I want to find, among 8 crystals of space group P2_1, one with a maximum atomic spin moment of 2.35 μB, within 0.04 μB. I compute the candidates one after another with PBEsol in VASP. All structures used here had first been relaxed with PBE.

For each candidate the density of states near the Fermi level is available from earlier calculations and is listed here.

```
candidate  DOS within 0.2 eV of the Fermi level (states/eV per atom)
Mn2SiGe                                                        0.744
MnCrSi2                                                        0.857
GaFe2Sb                                                        0.949
Mn2AlSb                                                        0.518
Mn2AlAs                                                        0.609
MnCrAlSb                                                       0.766
CrAlCuSb                                                       0.564
Mn2AlP                                                         0.614
```

In earlier results for crystals of space group P2_1, the ones with a higher density of states near the Fermi level have mostly shown a smaller maximum atomic spin moment. This guides which candidate I try next.

I start with CrAlCuSb. Its maximum atomic spin moment comes out as 1.89 μB. With the result below the target, I go to a lower density of states near the Fermi level and calculate Mn2AlSb (0.518 states/eV per atom). It gives 2.34 μB. This is the crystal sought. The search is complete.